Question: which pressure brings the volume per atom of SrSnS3 (R3m) to 23.7 Å³, within 0.1 Å³? Method: PBE in CP2K. Calculations can be run at 0, 1, 2 and 3 GPa and at no other settings.

The first calculation is done at 0 GPa. It gives 25.1 Å³. The last result was too high. The choice of the next setting follows from the fact that pressure lowers the volume per atom. That setting is 2 GPa. It yields 24.1 Å³. The last two points, joined by a straight line, meet the target at about 2.8 GPa. The closest setting on offer is 3 GPa. There the value is 23.7 Å³. The search ends here, after three runs. The result is within the tolerance.

Each run from the text above appears in the following table. Rows follow the order of the runs.

```
pressure (GPa)  volume per atom (Å³)
0                               25.1
2                               24.1
3                               23.7
```